At which pressure does TiCu (P4/nmm) have a Fermi velocity of 4.03 ×10⁵ m/s, to within 0.02 ×10⁵ m/s? We address this with PBEsol calculations in VASP. The set of possible settings was limited to 0, 4, 8 and 16 GPa.

At 0 GPa, the calculation yields 3.83 ×10⁵ m/s.

Since the first setting lies at one end of the range, a result that is too low leaves only one side open. The search moves to 8 GPa. This run gives 4.02 ×10⁵ m/s. This value meets the target of 4.03 ×10⁵ m/s within the tolerance. The search is complete.